Crystals that contain antimony: a search by effective hole mass

The task is to find, among 14 crystals that contain antimony, a crystal whose effective hole mass is 0.116 mₑ within 0.010 mₑ. I run r2SCAN in VASP for one candidate after another. Before starting, I list the band gap of the candidates, which earlier calculations have already provided.

```
candidate       structure  band gap (eV)
Al8In2Sb5P5            Cm          0.747
Al2GaSb2P            Imm2          0.717
NaIn3Sb2Te2         P-4m2          0.471
B5Sb3As2             Imm2          0.789
AlGa6Sb7             Imm2          0.575
Al3GaIn2Sb2As4         Cm          0.979
GaIn2SbP2            P3m1          0.415
AlGaIn3Sb5             Cm          0.357
Al4SbAs3              R3m          0.938
AlGa2In3Sb6            Cm          0.299
MgGeSb2             I-42d          0.662
Al4In2SbAs3P2          Cm          1.245
Rb2NaSbCl6          Fm-3m          3.402
Al2Ga4SbAs3P2          Cm          0.827
```

For crystals that contain antimony, a larger band gap has mostly gone with a larger effective hole mass in earlier results, and this guides my choice. Starting with AlGaIn3Sb5, I find 0.064 mₑ. This is too low, so I take a crystal with a larger band gap next: GaIn2SbP2, whose band gap is 0.415 eV. It gives 0.114 mₑ. That fits 0.116 mₑ within the tolerance, and the search ends after two runs.